The aim is to find the strain along [0001] under uniaxial stress at which TaCo6W (P-6m2) has a density of 12.90 g/cm³ within 0.01 g/cm³, using PET-OMat-S calculations in UPET 0.3.1. Runs are available only at -3, -2, -1 and 0 %.

The first run, at 0 %, gives 12.69 g/cm³.
Because stretching a crystal usually lowers its density, a value that is too low calls for a move toward -2 %. That run gives 12.83 g/cm³.
A straight line through the last two runs reaches the target at about -3.0 %. The nearest available setting, -3 %, gives 12.90 g/cm³.
The value falls inside the tolerance, and the search ends here.